# Search for a target degree of spin polarisation near the Fermi level among crystals that contain yttrium

Which of 8 crystals that contain yttrium has a degree of spin polarisation near the Fermi level of 28 %, within 2 %? The degree of spin polarisation near the Fermi level is calculated for one candidate at a time with PBEsol in GPAW. The calculations use structures relaxed earlier with PBE.

Known values of mean atomic mass for the candidates are as follows.

<table>
<tr><th>candidate</th><th>structure</th><th>mean atomic mass (u)</th></tr>
<tr><td>YHfFe2Co2</td><td>Imm2</td><td>82.83</td></tr>
<tr><td>YCoPb5</td><td>P4/mmm</td><td>169.12</td></tr>
<tr><td>YFeAsS</td><td>P4/nmm</td><td>62.93</td></tr>
<tr><td>Y2MnCrO6</td><td>P-6m2</td><td>38.07</td></tr>
<tr><td>YZrFe2Co2</td><td>Imm2</td><td>68.28</td></tr>
<tr><td>YScTi2O6</td><td>P3m1</td><td>32.56</td></tr>
<tr><td>YFeCu</td><td>Imma</td><td>69.43</td></tr>
<tr><td>YTiAl2O6</td><td>P-3m1</td><td>28.67</td></tr>
</table>

Earlier results for crystals that contain yttrium show that those with a higher mean atomic mass mostly have a lower degree of spin polarisation near the Fermi level, which guides the choice of candidates.

1. YZrFe2Co2 is taken first and gives 43 %.
2. To lower the result, YHfFe2Co2, with a higher mean atomic mass of 82.83 u, is calculated next: 38 %.
3. Too high, so the search turns to a higher mean atomic mass, choosing YCoPb5 (169.12 u), which gives 29 %.

It is thus the crystal sought, found after three runs.